The aim is to find, among 8 crystals that contain nitrogen, one whose effective hole mass is 0.36 mₑ to within 0.01 mₑ. Each candidate is calculated in turn with PBE, using PySCF 2.15.1.

Below is the minimum direct gap of each candidate, as found in earlier calculations.

| candidate | minimum direct gap (eV) |
|---|---|
| YSc2AlN4 (P4mm) | 0.42 |
| ScAl2GaN4 (P3m1) | 3.04 |
| Al2GaInN4 (P3m1) | 1.21 |
| AlInB2N4 (P3m1) | 0.68 |
| Al3InN4 (Pm) | 2.07 |
| YSc2GaN4 (P4mm) | 0.49 |
| YAl2GaN4 (P3m1) | 2.43 |
| ScInN2 (Pmmn) | 1.83 |

For crystals that contain nitrogen, earlier calculations suggest that the minimum direct gap and the effective hole mass tend to rise together: a larger minimum direct gap mostly means a larger effective hole mass. That guides which candidate to try.

1. The first candidate is ScInN2, and its effective hole mass comes out as 0.58 mₑ.
2. The result is too high, so the next minimum direct gap should be smaller. YSc2GaN4 has 0.49 eV. It gives 0.36 mₑ.

This is the crystal we were looking for, so the search stops here.